Task: find the biaxial strain in the (0001) plane at which MgZnSeS (P3m1) has a minimum direct gap of 2.995 eV ± 0.006 eV, using HSE06@PBE in GPAW 26.7.0. The calculations use structures relaxed previously with PBEsol. Runs can be done only at -1.2, 0, +1.2 and +2.4 %.

The run at 0 % comes first and returns 3.042 eV. Since one run cannot tell which way lowers the value, the next run is at +1.2 %, giving 2.999 eV. That meets the target 2.995 eV within the tolerance. Search complete after two runs.